Target: a minimum direct gap of 1.30 eV for W2Mo2Se7S (P3m1), within 0.01 eV. The setting varied is biaxial strain in the (0001) plane, and each run uses vdW-DF-cx in SIESTA. All structures were relaxed with PBE+D3(BJ) before these calculations. Only the following settings can be calculated: -1.5, -1, -0.5 and 0 %.

At -1 %, the first result is 1.41 eV. The value is too high. With only one run the direction is unknown, so a second run follows at -0.5 %, giving 1.36 eV. A straight line through the last two runs reaches the target at about +0.10 %. The nearest available setting is 0 %, which gives 1.30 eV. This is within the tolerance, so the search ends.